Target: a band gap of 5.537 eV for SrZrO3 (Pnma), within 0.010 eV. The setting to vary is the biaxial strain in the (001) plane. All runs use HSE06@PBE in GPAW 26.7.0. Before these calculations, the structures had been relaxed with PBEsol. Settings are fixed in advance. They are 0, +0.75, +1.5 and +2.25 %, and runs are possible at these only.

First run: at 0 %, the value is 5.723 eV. Run one sat at the edge of the available settings. It came out too high. The remaining candidates all lie on one side. Next is +1.5 %. Its value is 5.624 eV. A linear estimate from the last two runs points to about +2.82 %. The closest setting that can be used is +2.25 %. The result there is 5.531 eV. This is within the tolerance. The search ends.